Among 13 crystals that contain carbon, we look for one whose elastic constant C13 comes to 142.4 GPa, allowing 5.0 GPa either way. We calculate the elastic constant C13 with PET-OMat-S in UPET 0.3.1, one crystal at a time. For each candidate, the formation energy is already known from earlier calculations. The table that follows lists them.

| candidate | structure | formation energy (eV/atom) |
|---|---|---|
| Si5Ge2SnC4 | P3m1 | 0.316 |
| HfTi2CN2 | P-3m1 | -1.523 |
| Ta2CrCN2 | P-6m2 | -0.612 |
| NbSi3Ge3C | R3m | 0.327 |
| Hf3W3CN5 | P3m1 | -0.796 |
| Si5Ge3C4 | P3m1 | 0.399 |
| Ta2NbC3 | P-6 | -0.153 |
| Y2MgC2 | P-6m2 | 0.162 |
| Si2GeC3 | I-4m2 | -0.048 |
| VSnBC | P3m1 | 0.245 |
| Si2GeC3 | P6_3mc | -0.041 |
| Mg6Zn2CN | P4/mmm | -0.097 |
| ZrTaC | P3m1 | -0.589 |

Let us use what is already known about crystals that contain carbon. For these crystals, earlier results show that a higher formation energy mostly comes with a lower elastic constant C13, and this helps us decide which candidate to try.

1. Our first choice is VSnBC, and the calculation gives 17.0 GPa.
2. Too low, so next comes Hf3W3CN5 with a lower formation energy of -0.796 eV/atom, giving 231.2 GPa.
3. A straight line through the last two results puts the target at a formation energy of about -0.364 eV/atom. Of the candidates left, Ta2NbC3 comes nearest, with -0.153 eV/atom, and it gives 137.1 GPa.
4. Since the value is too low, a crystal with a lower formation energy is chosen next. This is ZrTaC, with -0.589 eV/atom, and it gives 87.5 GPa.
5. With ZrTaC, the value went the wrong way, even though the rule of thumb suggested otherwise. This shows that the formation energy alone does not decide the result. The search goes on. Since the value is too low, a crystal with a lower formation energy is chosen next. This is Ta2CrCN2, with -0.612 eV/atom, and it gives 147.2 GPa.

We can stop here: this crystal meets the target of 142.4 GPa.